The search covers 13 crystals of space group R-3m and looks for an isotopically pure lattice thermal conductivity at 300 K of 13.5 W/(m K) ± 0.6 W/(m K). Each candidate gets its own PET-OMat-S calculation in UPET. The Debye temperature of each candidate is known from earlier calculations and appears below.

| candidate | elastic Debye temperature (K) |
|---|---|
| Ba2PI | 165 |
| LiScS2 | 452 |
| GaAlN2 | 823 |
| Mg2ZnCdO4 | 536 |
| Ca2PBr | 293 |
| Y2ScInN4 | 554 |
| NaInS2 | 314 |
| ScAlN2 | 891 |
| Al2CO | 907 |
| Ba2PBr | 184 |
| RbBiSe2 | 185 |
| ScAl2GaN4 | 853 |
| CuScO2 | 456 |

In crystals of space group R-3m, a higher Debye temperature usually comes with a higher isotopically pure lattice thermal conductivity at 300 K, according to earlier results. The search relies on this.

We start with Ba2PI. Its isotopically pure lattice thermal conductivity at 300 K comes out as 1.3 W/(m K). The result falls short of the target. We move to a higher Debye temperature and pick Y2ScInN4 (554 K), which gives 7.2 W/(m K). The result stays under the target. The next candidate, GaAlN2, has a higher Debye temperature (823 K) and gives 13.5 W/(m K). This is the crystal sought. The search takes three runs in all.